**Strain along [0001] under uniaxial stress as a control parameter for the density of NiPt (WC type)**

The strain along [0001] under uniaxial stress at which the density of NiPt (WC type) reaches 16.292 g/cm³, within 0.010 g/cm³, was determined from LDA calculations performed with VASP. The available settings are restricted to 0, +1.2, +2.4 and +3.6 %.

The first calculation, performed at 0 %, yielded 16.455 g/cm³. The value obtained so far was too high. Since stretching a crystal usually lowers its density, the search moved to +1.2 %, which gave 16.378 g/cm³. A linear estimate from the previous two runs suggests +2.5 %. Accordingly, +2.4 % was chosen as the nearest available setting, yielding 16.295 g/cm³. The target of 16.292 g/cm³ is thus met within the tolerance, and the search was concluded after three runs.